We determine the strain along [110] under uniaxial stress at which the volume per atom of CsRbClF (P4mm) reaches 35.814 Å³ to within 0.010 Å³, using PBE calculations performed with Quantum ESPRESSO. The available runs are restricted to settings of 0, +0.5, +1 and +1.5 %.

An initial calculation at +1.5 % yields 35.898 Å³. The current value is too high. As stretching a crystal usually gives it more volume, the appropriate next setting is +0.5 %, for which the calculation returned 35.725 Å³.

The straight line through the preceding two runs meets the target at roughly +1.01 %. At the nearest available setting, +1 %, the result is 35.809 Å³. The value thus meets the target of 35.814 Å³ within the stated tolerance, and the search ends here after three runs.

For reference, the complete sequence of runs is given in the following table.

| strain (%) | volume per atom (Å³) |
|---|---|
| 1.5 | 35.898 |
| 0.5 | 35.725 |
| 1 | 35.809 |